The question is which strain along [0001] under uniaxial stress gives BaAlBO3F2 (P-62c) a minimum direct gap of 6.469 eV, with a tolerance of 0.005 eV. Runs with PBEsol in GPAW 26.7.0 settle it. Our calculations admit no settings other than -1.5, -0.75, 0, +0.75 and +1.5 %.

We begin at 0 % and obtain 6.420 eV. This value is too low, and one run does not tell us which way to go, so we add a second run at −1.5 %. It gives 6.468 eV. With this value inside the tolerance, the search stops. It takes two runs in all.